Using GPAW with HSE06@PBE, we search for the number of layers at which the electron affinity of Zr2HfSe6 (R-3) comes to 4.730 eV within 0.006 eV. Before these calculations, all structures were relaxed with r2SCAN+D3(BJ). We can run calculations at 1, 2, 3 and 4 layers, and at no other settings.

We start at 4 layers, which gives 4.753 eV.

Next came 3 layers, which gave 4.734 eV. It was chosen because the first run, made at the outermost setting, had produced a value that was too high, leaving only the settings on one side. Since this lies within the tolerance, no further runs are needed.